Which of 12 crystals of space group Fm-3m has a mean nearest-neighbour distance of 2.6780 Å, within 0.0100 Å? To find out, the mean nearest-neighbour distance is calculated with EAM in LAMMPS 22 Jul 2025 for one candidate at a time.

As a guide, the known mean atomic mass of each candidate is collected in the table that follows.

```
candidate  mean atomic mass (u)
AgW3                      164.8
Ti3Mo                      59.9
Ni7Pt                      75.7
Fe7Co                      56.2
TaW3                      183.1
CuW3                      153.8
Ta3Fe                     149.7
FeNi3                      58.0
NiMo3                      86.6
AuPt7                     195.3
AuW3                      187.1
FeAg3                      94.9
```

Among crystals of space group Fm-3m, a higher mean atomic mass has mostly gone together with a larger mean nearest-neighbour distance in earlier results, and the search makes use of this. The search starts with CuW3. Its mean nearest-neighbour distance is 2.7106 Å. The result lies above the target. The next candidate therefore has a lower mean atomic mass, namely Ta3Fe at 149.7 u, and gives 2.7365 Å. The step to Ta3Fe did not bring the value closer to the target, despite the rule of thumb. Evidently the mean atomic mass is not the only factor, and the search proceeds. With the last value too high, FeAg3 is taken next, as its mean atomic mass (94.9 u) is lower. The calculation yields 2.7492 Å. The result for FeAg3 moved away from the target, against the rule of thumb, so the mean atomic mass is evidently not all that counts. The search therefore continues. Since the value exceeds the target, the search moves to FeNi3, whose mean atomic mass of 58.0 u is lower. Its result is 2.4115 Å. Fitting a straight line to the last two results gives about 87.1 u as the mean atomic mass for the target. With 86.6 u, NiMo3 is the nearest candidate left, and it comes out at 2.6832 Å. Here the target of 2.6780 Å is met, and the crystal in question has been found after five runs.